In this exercise, the Young's modulus of 10 crystals of four elements is calculated one at a time with SevenNet-0 in SevenNet until one comes within 6.00 GPa of 91.83 GPa. Earlier calculations give the formation energy of each candidate, listed in the table below.

| candidate | formation energy (eV/atom) |
|---|---|
| CoNi3Si2Ge2 (Pm) | −0.40 |
| La2NbCrGe6 (P-3m1) | −0.59 |
| BaSrGe2O6 (P4/mmm) | −2.17 |
| Rb3K3Cu2O2 (P-4m2) | −0.38 |
| Na4Ta3SbO12 (P-1) | −2.42 |
| Mn3Al6NiCu2 (P2/m) | −0.32 |
| La2TaSbO8 (Cm) | −2.85 |
| Ba2TiNbO6 (P4/mmm) | −2.97 |
| Sc2GaInN4 (P4/mmm) | −0.93 |
| Zr2TiNbSi4 (Pm) | −0.83 |

Among crystals of four elements, earlier results show that a higher formation energy mostly goes with a lower Young's modulus. We use this to choose the next candidate.

1. First, Ba2TiNbO6 is calculated, giving 209.67 GPa.
2. Too high. A higher formation energy is needed, so Sc2GaInN4 (−0.93 eV/atom) is next, giving 272.74 GPa.
3. For Sc2GaInN4, the value moved the wrong way. The formation energy alone does not decide the outcome, so we keep going. Since the result is too high, we pick a crystal with a higher formation energy, namely Rb3K3Cu2O2 (−0.38 eV/atom), and get 26.23 GPa.
4. From a linear estimate based on the last two results, the target lies near a formation energy of −0.53 eV/atom. We take La2NbCrGe6 (−0.59 eV/atom) and get 91.53 GPa.

Here the search ends, since this is the crystal we wanted.